Finding the number of layers that gives WS2 (P6_3/mmc) the wanted ionisation energy

The task is to find out at which number of layers the ionisation energy of WS2 (P6_3/mmc) equals 5.36 eV, within 0.02 eV, using calculations with LDA in SIESTA. One practical point before we go on: calculations can be done only at 1, 2, 3 and 4 layers.

Our first run is at 4 layers. It gives 5.33 eV.

Here is what we know so far: the first run used the end of the range, and its value is too low. The remaining settings all lie on one side of it. Trying 3 layers next, we get 5.37 eV. That is close enough to the target of 5.36 eV, so the search stops here after two runs.